For MgF2 (Pa-3), which pressure gives a minimum direct gap of 7.366 eV? A result within 0.050 eV counts. We find out with PBE in FLEUR MaX-R8.1. The crystal structures were relaxed beforehand with a different method, PBEsol. The calculations can be done at 0, 5, 10 and 20 GPa. No other settings are available.

At 0 GPa, the first run gives 7.045 eV.

Since the first setting was at the end of the list and gave a value that is too low, the remaining settings all lie on one side. We take 10 GPa. The result is 7.639 eV.

Using a straight line through the last two runs, we expect the target near 5.4 GPa. The closest setting is 5 GPa, and it gives 7.361 eV.

This is close enough to the target of 7.366 eV, and we stop after three runs.